Calculations with PBEsol in GPAW serve to find the pressure that brings the minimum direct gap of Ge3N4 (I-43d) to 2.126 eV, to within 0.020 eV. Calculations are available only at 0, 2, 4 and 6 GPa, so the answer must be chosen from these settings.

A first calculation at 0 GPa yields 1.950 eV. The opening run, at the outermost setting, returned a value that is too low. The remaining candidates all lie on one side of it, so 4 GPa follows, with a result of 2.165 eV. The target lies between the results at 0 GPa and 4 GPa, so the next run is at 2 GPa, between them. It gives 2.059 eV. The target of 2.126 eV falls between the results for the neighbouring settings 2 GPa and 4 GPa, yet both miss it by more than the tolerance. The nearest result is 2.165 eV for 4 GPa. Linear interpolation places the target at about 3.3 GPa.